We sought the biaxial strain in the (001) plane at which the density of TiSi2O6 (C2) reaches 2.580 g/cm³, within 0.006 g/cm³, using PBEsol calculations in VASP. Runs are available at -2.4, -1.6, -0.8 and 0 % and at no other settings.

The initial setting of 0 % results in 2.502 g/cm³. The current value is too low. As stretching a crystal usually lowers its density, the appropriate next setting is -0.8 %, and this yields 2.541 g/cm³. From the last two runs, a linear estimate puts the target at approximately -1.60 %. At -1.6 %, the closest available setting, the value is 2.582 g/cm³. As this falls within the tolerance, the search stops, having taken three runs in total.